Worked example: tuning the minimum direct gap of Sc3GaO6 (R-3) through the pressure

For Sc3GaO6 (R-3), we look for the pressure at which the minimum direct gap comes to 4.405 eV, allowing a deviation of 0.006 eV. Each run uses PBE in VASP. Calculations are available only at the following settings: 0, 3, 6 and 12 GPa.

A first calculation at 6 GPa returns 4.434 eV. This is too high. With one point we cannot tell which way to go, so a second run is made at 12 GPa. It gives 4.477 eV.

From a linear estimate based on the last two results, the target lies near 2.0 GPa. At 3 GPa, the closest setting, the result is 4.403 eV. We have reached the target of 4.405 eV within the tolerance, so we stop.